Calculations with PBE in Quantum ESPRESSO were performed for one candidate at a time, to identify which of 11 crystals of space group P2/m that contain platinum has a degree of spin polarisation near the Fermi level of 51.6 % within 2.0 %. The candidates and their known values of mean atomic mass are given in the table below.

```
candidate,mean atomic mass (u)
Fe2NiPt,91.4
Mn3Co2Pt5,125.8
Fe2CoPt,91.4
Ni5Pt,81.4
Fe2Ni2PdPt,88.4
CoNi2Pt,92.8
MnFe2CoPt2,102.6
Mn5Pd3Pt2,98.4
CoCu2Pt,95.3
Fe2NiPt3,125.9
Ni3Pt,92.8
```

For crystals of space group P2/m that contain platinum, earlier results indicate that the degree of spin polarisation near the Fermi level tends to be lower when the mean atomic mass is higher. This was used to select the next candidate. For Ni5Pt, the first candidate, the calculated degree of spin polarisation near the Fermi level is 75.7 %. This is above the target, so a crystal with a higher mean atomic mass was chosen next: MnFe2CoPt2, whose mean atomic mass is 102.6 u. It gives 52.6 %. With this result within the tolerance, the search is complete. It required two runs.